### Crystals of three elements: selection by minimum direct gap

Target: minimum direct gap of 1.8 eV, tolerance 0.1 eV, among 10 crystals of three elements. Minimum direct gap is computed per candidate, using PBE+D3(BJ) in the unnamed plane-wave code.

Formation energy of the candidates, from earlier calculations:

```
candidate,formation energy (eV/atom)
Hf2SeS3 (P3m1),-1.6014
GeSn2Se6 (P-31m),-0.2863
GaIn3Se4 (Cm),-0.4849
MgSbSe3 (R-3),-0.4745
Bi3SbS6 (R-3m),-0.4504
W2Te3Se (P3m1),-0.1711
Al6Se5S (Cm),-0.6975
Bi4S3O3 (C2),-0.7783
MgSnO2 (P4/nmm),-1.8537
CdSnO2 (P2_1/m),-1.1248
```

Guide for the selection: in earlier results for crystals of three elements, formation energies and minimum direct gaps mostly move in opposite directions.

The first crystal calculated is W2Te3Se, with a minimum direct gap of 1.0 eV.

The result is below target, so Bi4S3O3, with a lower formation energy of −0.7783 eV/atom, is next. It gives 1.2 eV.

This lies below the target. A crystal with a lower formation energy is tried next: Hf2SeS3, at −1.6014 eV/atom. The result is 1.3 eV.

Result too low. Next candidate MgSnO2, formation energy −1.8537 eV/atom, lower than before. Result 1.8 eV.

That matches the target of 1.8 eV, so this crystal is the answer. Search closed after four runs.